# Search over biaxial strain in the (11-20) plane for the band gap of CuCN (P6mm)

Sought: the biaxial strain in the (11-20) plane that gives CuCN (P6mm) a band gap of 1.27 eV ± 0.01 eV. Method: r2SCAN. Program: VASP. Calculations are available only at -1.2, 0, +1.2 and +2.4 %.

An initial calculation at 0 % gives 1.33 eV. The value exceeds the target. One run does not show which way to go, so the next is at +1.2 %, giving 1.38 eV. The straight line through the previous two results meets the target at roughly -1.4 %, so the next run is at -1.2 %, the closest setting available. It gives 1.26 eV. The deviation from the target 1.27 eV is within the tolerance, so the search stops here.